At which share of Ge replaced by Si does the formation energy of Pt2Ge (P-62m) reach −0.387 eV/atom, within 0.020 eV/atom? Calculations with PBE in VASP 6.6.1 are used to find it. Runs are possible at 0, 33.3, 66.7 and 100 % only.

Run 1, at 33.3 %: −0.430 eV/atom. The value is too low, and a single point gives no direction. A second run at 100 % gives −0.618 eV/atom. The last step went in the wrong direction, so the next run is at 0 %, on the other side. It gives −0.342 eV/atom. No setting meets the tolerance. 0 % and 33.3 % are neighbours and bracket the target of −0.387 eV/atom, but neither result is close enough. The closest is 33.3 %, with −0.430 eV/atom. Linear interpolation between the two reaches −0.387 eV/atom at about 17 %.